Which biaxial strain in the (100) plane gives ZnCdSi2As4 (I-4) the volume per atom we want?

The task is to find the biaxial strain in the (100) plane at which ZnCdSi2As4 (I-4) has a volume per atom of 22.769 Å³, within 0.030 Å³. I use PBEsol in VASP for the calculations. You can choose among -1, 0, +1 and +2 %, since these are the settings at which runs can be done.

At 0 %, the first result is 22.556 Å³.
The current result is too low. I use the fact that stretching a crystal usually gives it more volume to choose the side, and run +1 %. The result is 22.779 Å³.
Close enough: the search finishes here, after two runs in total.
An interpolation between the runs gives about +0.96 % for exactly 22.769 Å³.